## Finding a wanted elastic constant C33 among crystals of space group R-3m

My question here is which of 14 crystals of space group R-3m reaches an elastic constant C33 of 86.6 GPa, with a tolerance of 20.0 GPa. I answered it by calculating candidates one after another with SevenNet-l3i5 in SevenNet 0.13.0. For each candidate I already have the volume per atom from previous calculations, which the following table lists.

| candidate | volume per atom (Å³) |
|---|---|
| Ca4ZnO5 | 13.28 |
| Al4CoIr2 | 14.68 |
| Mn2Ni4AuSi | 12.45 |
| Hf2Ta2NbC5 | 11.79 |
| Hf2Cr3CN4 | 10.18 |
| AlGa4N5 | 9.49 |
| In2CO | 14.01 |
| Mn2HgIr4Ge | 14.80 |
| Pd3Bi2O2 | 18.99 |
| VCoSi4 | 13.81 |
| NbAlO2 | 10.14 |
| KBiO2 | 18.00 |
| Ca3La3Pb2 | 33.30 |
| CoNiW2Si2 | 14.64 |

Among crystals of space group R-3m, a larger volume per atom has mostly gone together with a lower elastic constant C33 in earlier results, and I let this guide my choice. The search starts with VCoSi4. Its elastic constant C33 is 321.8 GPa. As the value is too high, I went on to KBiO2, whose volume per atom of 18.00 Å³ is larger. The calculation gives 91.0 GPa. This crystal is the one sought, and two runs were enough to find it.